Among 11 crystals that contain strontium, we want the one that reaches a formation energy of -0.669 eV/atom, within 0.090 eV/atom. We compute the formation energy with PBEsol in VASP 6.6.1, one crystal after another.

Here is the mean atomic mass for all the candidates, known before we begin:

```
candidate              mean atomic mass (u)
SrAlS2F (P4/mmm)                       39.5
SrReO3 (P6_3mc)                        64.4
Sr2NbBiO6 (I4/m)                       57.3
Sr2TiCrO6 (P4/mmm)                     37.1
Sr2HgBi2 (Ibam)                       158.8
Sr2Ti2As2OF2 (I4/mmm)                  52.8
SrCaZr2O6 (Amm2)                       40.6
Sr2ScAsO6 (P4/mmm)                     39.1
SrGa4 (I4/mmm)                         73.3
SrZrBi2 (R-3m)                        149.2
Sr3LiAsO6 (R-3c)                       40.1
```

Earlier results for crystals that contain strontium show that those with a higher mean atomic mass mostly have a higher formation energy. We use that to pick which candidate to try.

We try Sr2ScAsO6 first and find -2.599 eV/atom.

That is too low, so we pick a crystal with a higher mean atomic mass: SrZrBi2, at 149.2 u, which gives -0.612 eV/atom.

That is the one we want, so we stop the search after two runs.